This search varies the share of Cl replaced by Br for MgZnCl4 (C2/m) until its lattice parameter c comes within 0.02 Å of 6.53 Å. Each run uses PBE+D3(BJ) in VASP. Runs are possible only at 0, 37.5, 75 and 100 %.

The first run, at 37.5 %, gives 6.32 Å. That is too low. One run does not show which way to go, so a second run follows at 75 %. It gives 6.44 Å.

The last step went the right way but not far enough, so the next run goes on to 100 %. It gives 6.54 Å. This meets the target of 6.53 Å within the tolerance, and the search stops.